The aim of this search is to find which of 11 crystals of space group Cm that contain phosphorus has a bulk modulus of 47.6 GPa, within 2.0 GPa. The bulk modulus is calculated with SevenNet-0 in SevenNet for one candidate at a time.

Earlier calculations give the formation energy for each candidate, as shown in the following table.

| candidate | formation energy (eV/atom) |
|---|---|
| Ga4InSb4P | -0.1503 |
| AlGa7SbP7 | -0.3916 |
| Ga7As2P3N2 | -0.2401 |
| Al6PN5 | -1.1061 |
| Al4As3P | -0.5334 |
| AlGa2AsP2 | -0.4775 |
| AsP2N5 | 0.0322 |
| AlGaInP3 | -0.4281 |
| GaIn5As5P | -0.2436 |
| Al7As2P3N2 | -0.6123 |
| Ga5Sb2AsP2 | -0.2642 |

Earlier results suggest a useful rule for crystals of space group Cm that contain phosphorus: where the formation energy is higher, the bulk modulus is mostly lower. The search followed this rule in choosing candidates. For Al4As3P, the first candidate, the bulk modulus is 76.6 GPa. With the result too high, GaIn5As5P is chosen next for its higher formation energy of -0.2436 eV/atom. It gives 46.3 GPa. This value meets the target within the tolerance, so this crystal is the one being looked for.